### Finding the thickness of a film with (100) faces that gives NiSi (Pmmn) a chosen work function

This search uses PBEsol in Quantum ESPRESSO to find the thickness of a film with (100) faces at which NiSi (Pmmn) reaches a work function of 4.951 eV within 0.010 eV. Only a fixed set of settings is available for the runs, namely 5.9, 7.4, 8.9 and 10.4 Å.

To start, we try 10.4 Å, which gives 4.745 eV. We started at the edge of the range of settings. That result was too low, which left only the settings on one side as candidates. Of these, 7.4 Å came next, with a result of 4.931 eV. The last step went the right way, but not far enough, so we go further, to 5.9 Å. This gives 4.958 eV. That is close enough to the target of 4.951 eV, and no further runs were needed. In total the search took three runs.